At which biaxial strain in the (0001) plane does the density of LiNbO3 (R-3c) reach 4.48 g/cm³, within 0.01 g/cm³? I answer this with SevenNet-0 calculations in SevenNet 0.13.0. The available settings are -4.5, -3, -1.5 and 0 %. I cannot run the calculation at any other value.

I start at 0 %, which gives 4.40 g/cm³.
So far the result has been too low. Stretching a crystal usually lowers its density, which is why I chose −1.5 % for the next run. The result was 4.48 g/cm³.
That is within the tolerance, so the search stops here.